Search over biaxial strain in the (0001) plane for a chosen mean nearest-neighbour distance of Ga2PN (P3m1)

The task is to find the biaxial strain in the (0001) plane at which Ga2PN (P3m1) has a mean nearest-neighbour distance of 2.1002 Å, to within 0.0010 Å. I use PET-OMAD-S in UPET for the runs. The workflow only runs at a fixed set of settings, so I can choose among -3, -1.5, 0, +1.5 and +3 % and no other values.

I start at 0 %, which gives 2.0874 Å. So far the result has been too low. Stretching a crystal usually moves its atoms apart, which is why I chose +3 % for the next run. The result was 2.1000 Å. That is within the tolerance, so the search stops here.